The question here is at which biaxial strain in the (001) plane the density of NbRuO4 (Cmmm) reaches 6.320 g/cm³, within 0.010 g/cm³. We answer it with PBE calculations in VASP. The settings we can run are -2.4, -1.2, 0, +1.2 and +2.4 %, and those are the only ones available to us.

We begin at +1.2 %, which gives 6.150 g/cm³. The value so far is too low. We know that stretching a crystal usually lowers its density, so the next setting should be on the side this points to. That is −1.2 %, and it gives 6.283 g/cm³. If we draw a straight line through the last two points, it hits the target near −1.9 %. So we run at −2.4 %, the closest available setting, and get 6.342 g/cm³. The settings −2.4 % and −1.2 % are next to each other, and the target of 6.320 g/cm³ falls between their results. Neither is close enough. The better of the two is −2.4 %, giving 6.342 g/cm³. If we join the two results with a straight line, it reaches the target at about −2.0 %.